# Screening crystals with the zinc-blende structure for a chosen band gap

Which of 13 crystals with the zinc-blende structure has a band gap of 1.36 eV, within 0.09 eV? To answer this, we calculate the band gap of one candidate after another with LAK in VASP 6.6.1. It should be mentioned that the crystal structures had been relaxed with PBE before these values were calculated. For all candidates, the mean atomic mass is known in advance. The values are as follows.

```
candidate  mean atomic mass (u)
NiSb                         90
CdAs                         94
AlSb                         74
GeSn                         96
HgTe                        164
NiSi                         43
SiGe                         50
SiC                          20
HgSe                        140
AlAs                         51
GaP                          50
GaN                          42
InP                          73
```

For crystals with the zinc-blende structure, earlier results indicate that the band gap is mostly smaller where the mean atomic mass is higher. The choice of candidate is guided accordingly. Starting with AlAs, we obtain 2.19 eV. This is too high, so a crystal with a higher mean atomic mass is taken next: NiSb, with a mean atomic mass of 90 u. It gives 0.00 eV. Assuming a straight-line relation between the last two results, we arrive at a mean atomic mass of about 66 u. Taking InP, at 73 u the nearest remaining, we find 1.40 eV. This crystal is therefore the one sought, and the search ends here.